Question: which of the 13 crystals of space group P-4m2 that contain germanium has a maximum zone-centre phonon frequency without LO shift of 344.7 cm⁻¹, within 20.0 cm⁻¹? I calculate the maximum zone-centre phonon frequency without LO shift with PET-OMAD-S in UPET, one candidate at a time. I collect the volume per atom of each candidate from earlier calculations in the table below.

```
candidate	volume per atom (Å³)
Si7Ge8Sn	22.023
GeSnPb2	34.801
GeSnO4	10.653
GeSiC2	11.092
K2Ge2Br3Cl3	29.707
Si2GeC	14.976
TaGe2Pb	28.406
SiGe3	21.961
HfSi5Ge6	22.197
GeSn4C3	18.553
TaSiGe2	22.637
Si7Ge	20.320
Ge3Sn	25.633
```

For crystals of space group P-4m2 that contain germanium, earlier results suggest that the maximum zone-centre phonon frequency without LO shift is mostly lower where the volume per atom is larger. I pick candidates on that basis.

First candidate: K2Ge2Br3Cl3. Its maximum zone-centre phonon frequency without LO shift comes out as 205.5 cm⁻¹. Too low, so next a crystal with a smaller volume per atom: Ge3Sn, at 25.633 Å³. It gives 255.4 cm⁻¹. Taking the last two results as a straight line, the target lies at a volume per atom near 18.342 Å³, so I calculate GeSn4C3 (18.553 Å³) next: 572.6 cm⁻¹. A straight line through the last two results puts the target at a volume per atom of about 23.640 Å³. Of the candidates left, TaSiGe2 is nearest (22.637 Å³), and it gives 343.1 cm⁻¹. This is the crystal sought. Search finished after four runs.